This search covers 13 crystals that contain beryllium. The target is a band gap of 2.489 eV, with a tolerance of 0.100 eV, and I calculate the candidates singly with LDA in GPAW 26.7.0.

I start from earlier calculations, which give the formation energy for every candidate:

```
candidate,structure,formation energy (eV/atom)
Be6Te5Se,Cm,-0.4299
Be4Te3Se,P-4m2,-0.4567
Mg3BeGe4P8,C2,-0.2633
Be2SiSnN4,Aem2,-0.9794
BeWO4,F-43m,-2.6104
BeGeAs2,R3m,-0.1155
BeCdTeSe,P3m1,-0.3339
HfBeSi,P6_3/mmc,-0.7080
Be2SeS,P-4m2,-1.0003
ZnBe2CdO4,Pm,-2.0999
BeHgS2,P-4m2,-0.6673
BeCdO2,Pmn2_1,-1.9813
ZnBeO2,Pmn2_1,-2.2976
```

Earlier results for crystals that contain beryllium show that those with a higher formation energy mostly have a smaller band gap, and I used this to guide my choice.

First I calculated BeCdO2, and the band gap is 1.022 eV. The value is too low. So the next pick is BeWO4, whose formation energy is lower, at -2.6104 eV/atom. It gives 4.885 eV. A straight line through the last two results puts the target at a formation energy of about -2.2202 eV/atom. Of the remaining candidates, ZnBeO2 comes nearest (-2.2976 eV/atom), and it gives 2.524 eV. I therefore ended the search here, since this is the crystal I set out to find.